To find a density of states near the Fermi level of 0.43 states/eV per atom within 0.01 states/eV per atom among 10 crystals that contain carbon, we calculated the candidates one at a time with rSCAN in Quantum ESPRESSO. All geometries were relaxed with PBE first, and the values here were calculated on those. The table below gives the known mean atomic mass of each candidate.

```json
[
  {"candidate": "TaNb4CN4", "structure": "P3m1", "mean atomic mass (u)": 62},
  {"candidate": "MoC2", "structure": "P6_222", "mean atomic mass (u)": 40},
  {"candidate": "TaC", "structure": "P3m1", "mean atomic mass (u)": 96},
  {"candidate": "TaCr4CN4", "structure": "P3m1", "mean atomic mass (u)": 46},
  {"candidate": "YC2", "structure": "I4/mmm", "mean atomic mass (u)": 38},
  {"candidate": "SiC", "structure": "WC type", "mean atomic mass (u)": 20},
  {"candidate": "AlNi3C", "structure": "Pm-3m", "mean atomic mass (u)": 43},
  {"candidate": "NbC", "structure": "WC type", "mean atomic mass (u)": 52},
  {"candidate": "AgAuB4C4", "structure": "P2/m", "mean atomic mass (u)": 40},
  {"candidate": "TiC", "structure": "rock salt", "mean atomic mass (u)": 30}
]
```

In earlier results for crystals that contain carbon, the ones with a higher mean atomic mass have mostly had a higher density of states near the Fermi level too. We use this to pick the next candidate.

Starting with TiC, we get 0.13 states/eV per atom.

Too low. We move to a higher mean atomic mass and try NbC (WC type) (52 u), which gives 0.79 states/eV per atom.

Too high. We move to a lower mean atomic mass and try YC2 (38 u), which gives 0.25 states/eV per atom.

A linear estimate from the last two results points to a mean atomic mass of about 43 u. The closest remaining candidate is AlNi3C, at 43 u, and it gives 0.39 states/eV per atom.

From the last two results, a straight line suggests a mean atomic mass of roughly 44 u. We try TaCr4CN4 (46 u), the nearest remaining, and get 0.57 states/eV per atom.

After five runs, the search ends without a match. Going by the results so far and the rule behind the search, the crystal we want should have a mean atomic mass between 43 u and 46 u, but none of the untried candidates falls in that range. The nearest result was AlNi3C's, at 0.39 states/eV per atom.